The band gap of WS2 (R3m) as a function of number of layers: locating a target value

At what number of layers does the band gap of WS2 (R3m) reach 1.122 eV, to within 0.050 eV? We answer this with LDA calculations in GPAW. Calculations are available only at 1, 2, 3 and 4 layers, so the answer has to be one of these settings.

Starting at 2 layers, we find 1.354 eV.

We are above the target, but one result is not enough to fix the direction. A run at 4 layers gives 0.979 eV.

The target is bracketed by 2 layers and 4 layers, so we run at 3 layers next and find 1.106 eV.

This lies within the tolerance, so 1.122 eV counts as reached after three runs in total.